Which of 13 point defects in crystals that contain mercury attains a change in volume per atom of -0.476 %, within a tolerance of 0.100 %? Candidates are calculated in turn, at the PBE level in the unnamed plane-wave code. The table below lists the distance to the site's neighbours of each candidate, taken from calculations carried out previously.

```
candidate      crystal structure                      defect  mean distance to neighbours (Å)
HgS                     wurtzite  Ga-doped, cell of 36 atoms                           2.3548
GaHg2PtPb2                  R-3m  Ge-doped, cell of 24 atoms                           2.9616
CdHgS2                        Cm  Cu-doped, cell of 36 atoms                           2.3355
GaInHgTe4                    I-4  Si-doped, cell of 35 atoms                           2.5975
ZnHg2Te3                      C2  Al-doped, cell of 24 atoms                           2.6766
AlInHgSe2S2                   C2  Ga-doped, cell of 35 atoms                           2.4349
Cd3Hg3Te2SeS3               P31m  Ga-doped, cell of 36 atoms                           2.5363
CdHg5S6                       Pm                      10% Al                           2.3312
CdHg2Te3                      C2  Ga-doped, cell of 24 atoms                           2.6764
CdHgTeSe                     R3m  Bi-doped, cell of 28 atoms                           2.8626
Cd5Hg2Te6Se                 Imm2  Bi-doped, cell of 28 atoms                           2.8898
Cu2HgSnS4                  I-42m  Sb-doped, cell of 32 atoms                           2.5715
ZnCd2HgSe4                    Cm  Cu-doped, cell of 32 atoms                           2.4611
```

Earlier results for point defects in crystals that contain mercury show that those with a larger distance to the site's neighbours mostly have a larger change in volume per atom, and this guides the choice of candidate.

For Ga-doped AlInHgSe2S2, the first crystal calculated, the change in volume per atom is -0.105 %. As the result exceeds the target, the next candidate should have a smaller distance to the site's neighbours. Ga-doped HgS, with 2.3548 Å, yields -0.489 %. This crystal therefore meets the requirement, and the search is complete.